We search 10 crystals of space group F-43m for a crystal with a volume per atom of 11.55 Å³, accepting deviations up to 0.30 Å³. Each candidate is calculated separately with PBEsol in VASP. To guide the search, we use the mean atomic mass, which is known for each candidate and is shown below.

| candidate | mean atomic mass (u) |
|---|---|
| KNaVF6 | 25.22 |
| LiCdPdSn | 86.12 |
| LuInCuAu | 137.58 |
| LiNdMgHg | 94.02 |
| TiGaFeCo | 58.09 |
| Co5CuSe8 | 70.71 |
| LuZnInNi | 103.47 |
| Co5C8 | 30.06 |
| InFe4AgO8 | 41.00 |
| TiNbIr4 | 151.61 |

Since earlier results for crystals of space group F-43m show a larger volume per atom mostly accompanying a higher mean atomic mass, this relation serves as a guide in the search.

The first candidate is LiCdPdSn, for which the volume per atom comes out as 17.15 Å³.

The result is above the target, so we continue with Co5C8, a candidate with a lower mean atomic mass (30.06 u), and obtain 10.67 Å³.

By a straight line through the last two results, the target lies near a mean atomic mass of 37.67 u. InFe4AgO8 comes closest among the rest (41.00 u) and gives 11.46 Å³.

This crystal thus meets the target within the tolerance, which concludes the search after three runs.